Screening crystals of three elements by maximum zone-centre phonon frequency without LO shift

Among 12 crystals of three elements, the task is to find one with a maximum zone-centre phonon frequency without LO shift of 543.63 cm⁻¹, within 20.00 cm⁻¹. Candidates were run with PBEsol+D3 in SIESTA 5.4.2, one by one.

For reference, here is the mean nearest-neighbour distance of every candidate, taken from previous calculations.

```
candidate  structure  mean nearest-neighbour distance (Å)
GaInN2          P3m1                               1.9962
In2TeSe          R3m                               2.7402
Ga3SbAs2       I-4m2                               2.5016
CaMg2Bi2       P-3m1                               2.9813
BaSrO4          Cmmm                               1.8588
MgZnSe2         P3m1                               2.4783
MgCdCl4         P2/m                               2.5368
MgZnCl4         P2/m                               2.4661
As2Te2Se        R-3m                               2.8234
GaIn2As3        Imm2                               2.5183
ZnSnSe2          R3m                               2.5580
Al3AsP2         Imm2                               2.3808
```

Earlier data on crystals of three elements point the way here. Those with a larger mean nearest-neighbour distance mostly show a lower maximum zone-centre phonon frequency without LO shift.

1. The first candidate is MgZnSe2, whose maximum zone-centre phonon frequency without LO shift comes out at 308.36 cm⁻¹.
2. Below the target, so the search turns to a smaller mean nearest-neighbour distance. For BaSrO4, with a mean nearest-neighbour distance of 1.8588 Å, the result is 924.01 cm⁻¹.
3. A straight-line estimate through the last two results lands at a mean nearest-neighbour distance of about 2.2416 Å. Since Al3AsP2, at 2.3808 Å, is closest among the rest, it was run next and gave 446.57 cm⁻¹.
4. The result lies below the target. We therefore moved to a smaller mean nearest-neighbour distance and tried GaInN2 (1.9962 Å), which gives 666.99 cm⁻¹.

The search ends without a crystal to report. Its rule and the results so far say the mean nearest-neighbour distance should lie between 1.9962 Å and 2.3808 Å, yet every candidate left untried falls outside that range. The nearest result was 446.57 cm⁻¹, for Al3AsP2. The target had been 543.63 cm⁻¹, and four runs were made in total.